# Search over share of La replaced by Lu for a chosen mean nearest-neighbour distance of LaAlO3 (cubic perovskite)

This search determined the share of La replaced by Lu at which the mean nearest-neighbour distance of LaAlO3 (cubic perovskite) equalled 2.019 Å within 0.004 Å, using PBEsol in the unnamed plane-wave code. Only the settings 0, 25, 50, 75 and 100 % were open to calculation.

The run at 100 % came first and gave 1.978 Å. The first run, at an extreme setting, had fallen short of the target. With only one direction open, 50 % came next. Its result was 2.007 Å.

A straight line through the last two runs reached the target at about 29 %. The nearest available setting, 25 %, gave 2.025 Å. 25 % and 50 % were neighbouring settings, and the target of 2.019 Å lay between their results, but neither result was within the tolerance. The closer one came from 25 %, with 2.025 Å. A straight line between the two results reached 2.019 Å at about 33 %.